Using HSE06 in the unnamed code, we searched for the share of Te replaced by Se at which the volume per atom of GeSn2Te4 (C2/m) equalled 25.9 Å³ within 0.3 Å³. Calculations were limited to the settings 0, 25, 50, 75 and 100 %.

At 25 %, the first calculation gave 30.2 Å³.

Too high, but one run alone did not reveal which way to move. A run at 0 % followed and gave 31.1 Å³.

That step moved away from the target, so we turned to 50 %, on the other side, and obtained 28.0 Å³.

Treating the last two results as lying on a straight line gave an estimate of about 84 %, so the next run was made at 75 %, yielding 27.2 Å³.

Since the last step had not gone far enough, we continued to 100 %, which gave 25.9 Å³.

This was within the tolerance of the target, and the search ended after five runs.